Which of these 8 crystals that contain zirconium has a band gap of 2.37 eV, within 0.08 eV? We calculate the band gap one candidate at a time with WC in ABINIT.

We already have the formation energy for all candidates from earlier calculations. Here they are.

| candidate | formation energy (eV/atom) |
|---|---|
| ZrS2 (P4_2/nmc) | −1.424 |
| Sr2ZrTiO6 (Fm-3m) | −3.296 |
| ZrS2 (fluorite) | −1.367 |
| ZrIrAs (half-Heusler) | −0.926 |
| Ba2ZrTiO6 (Fm-3m) | −3.295 |
| ZrSiC2 (P6_3mc) | 0.014 |
| LiZrAlPd (F-43m) | −0.650 |
| BaSrZrTiO6 (F-43m) | −3.291 |

For crystals that contain zirconium, earlier results point to a pattern: when the formation energy is higher, the band gap is mostly smaller. We choose candidates with that in mind.

The first candidate is ZrIrAs, and its band gap comes out as 0.36 eV. Too low. We move to a lower formation energy and take Sr2ZrTiO6, with −3.296 eV/atom, which gives 2.47 eV. From the last two results, a straight line gives a formation energy of about −3.184 eV/atom. Closest among the rest is BaSrZrTiO6 at −3.291 eV/atom, which gives 2.42 eV. That matches the target 2.37 eV within the tolerance, so this is the crystal we wanted.